For Zn4CdS5 (R3m), the biaxial strain in the (10-10) plane is varied until the density comes within 0.01 g/cm³ of 4.33 g/cm³, with each setting calculated in LAMMPS at the Stillinger-Weber level. The available settings are limited to -2.4, -1.2, 0, +1.2 and +2.4 %, and no runs are possible at other values.

The first run is made at 0 % and gives 4.28 g/cm³.

The value obtained so far is too low. Since stretching a crystal usually lowers its density, the next run is made with -2.4 %, which gives 4.39 g/cm³.

The last two runs are joined by a straight line, which meets the target at roughly -1.1 %. A run at -1.2 %, the nearest available setting, yields 4.33 g/cm³.

This is within the tolerance around the target of 4.33 g/cm³, and the search is ended after three runs.

For reference, all runs are tabulated below in order of execution.

| strain (%) | density (g/cm³) |
|---|---|
| 0 | 4.28 |
| -2.4 | 4.39 |
| -1.2 | 4.33 |